The question is at which share of Br replaced by H the Poisson's ratio of KBr (rock salt) reaches 0.1964, within 0.0040. I answered it with PET-OMAD-S calculations in UPET 0.3.1. The settings available are 0, 25, 75 and 100 %. No other values can be run.

At 25 % the result is 0.2594. Too high, but a single run doesn't show the trend. A second run at 75 % gives 0.2491. The last step helped but fell short, so the next run goes further, to 100 %. The result is 0.1951. That is within the tolerance, so the search stops here. An interpolation between the runs puts exactly 0.1964 near 99.4 %.